At which pressure does the minimum direct gap of AlCuI3Br (Cm) reach 2.159 eV, to within 0.010 eV? Calculations with GLLB-SC in GPAW are used to find out. Before these calculations, the structures were relaxed with PBE+D3(BJ). The choice of settings is limited to 0, 0.5, 1 and 1.5 GPa, and no further values can be calculated.

A first calculation at 0 GPa yields 2.252 eV. With the first setting already at the limit of the range and its result too high, every remaining candidate lies on one side. Next in line is 1 GPa, with a result of 2.070 eV. The last two points, joined by a straight line, reach the target at about 0.51 GPa. The closest available setting, 0.5 GPa, gives 2.154 eV. The result falls within the tolerance, so no further runs are needed. In all, three runs were made.